Out of 10 crystals of three elements, which one has a band gap of 3.5 eV within 0.1 eV? Candidates are calculated one at a time with rev-vdW-DF2+U in VASP to answer this. Before these calculations, all structures had been relaxed with PBEsol. The mean atomic mass is already known for every candidate and is listed below.

| candidate | structure | mean atomic mass (u) |
|---|---|---|
| HfTiO4 | I4_1/a | 48.39 |
| CsCuCl3 | P6_3/mmc | 60.56 |
| BaMnO3 | P6_3/mmc | 48.05 |
| MgZnTe2 | Cm | 86.22 |
| BaReO3 | P6_3/mmc | 74.31 |
| CsNiCl3 | P6_3/mmc | 59.59 |
| CdCoSe2 | Cm | 82.32 |
| HfTi3O8 | I-42m | 37.51 |
| ZrMnO3 | R-3 | 38.83 |
| BaTiO3 | P6_3/mmc | 46.64 |

The choice of candidates is guided by earlier results for crystals of three elements, in which a higher mean atomic mass has mostly gone together with a smaller band gap. First up is CsNiCl3, with a result of 3.0 eV. As the result lies below the target, the search continues with HfTiO4, where the mean atomic mass is lower at 48.39 u, and obtains 3.5 eV. That matches the target of 3.5 eV, and the search ends after two runs.